Target: volume per atom of InCuSe2 (R-3m) equal to 21.0 Å³, within 0.1 Å³. The biaxial strain in the (0001) plane needed is found from r2SCAN calculations in the unnamed code. Calculations can be carried out at -1.5, 0, +1.5 and +3 % and at no other settings.

A first run at 0 % gives 20.2 Å³.

Because stretching a crystal usually gives it more volume, and the value obtained so far is too low, the search was moved to +3 %. This run gave 20.9 Å³.

This meets the target of 21.0 Å³ within the tolerance. No further runs were made.